The aim was to find which of 12 crystals of space group P-4m2 had an elastic constant C13 of 47.1 GPa, within 4.0 GPa. The elastic constant C13 was calculated for one candidate at a time with PBE in the unnamed code. The candidates, with their mean nearest-neighbour distance from earlier calculations, were as follows.

\begin{tabular}{lr}
\hline
candidate & mean nearest-neighbour distance (Å) \\
\hline
TiSiC2 & 1.950 \\
Ga3AlAs4 & 2.484 \\
Sc2Ni3Ru3C2 & 2.137 \\
Al2GaInSb4 & 2.721 \\
GaInSb2 & 2.753 \\
MgHgS2 & 2.501 \\
B2PN & 1.741 \\
InBAsP & 2.273 \\
GaAlP2 & 2.383 \\
La2FeCoSi2 & 2.566 \\
GaAlN2 & 1.923 \\
Al2AsP & 2.425 \\
\hline
\end{tabular}

The candidates were ordered using earlier results for crystals of space group P-4m2: in those, a larger mean nearest-neighbour distance mostly meant a lower elastic constant C13.

The first candidate was B2PN, with an elastic constant C13 of 108.0 GPa. This was too high, so a crystal with a larger mean nearest-neighbour distance came next: InBAsP, whose mean nearest-neighbour distance was 2.273 Å. It gave 55.7 GPa. By a straight line through the last two points, the target lay at a mean nearest-neighbour distance of about 2.360 Å. Among the remaining candidates GaAlP2 was nearest (2.383 Å) and gave 57.0 GPa. With GaAlP2, the result moved away from the target despite its mean nearest-neighbour distance. The rule of thumb did not hold here, and the search went on. Being too high, the result pointed to a larger mean nearest-neighbour distance. Al2AsP (2.425 Å) was calculated next and gave 54.9 GPa. The result was too high. Next came MgHgS2, with a larger mean nearest-neighbour distance of 2.501 Å, which gave 45.6 GPa. The search closed with MgHgS2, whose value of 45.6 GPa met the target of 47.1 GPa.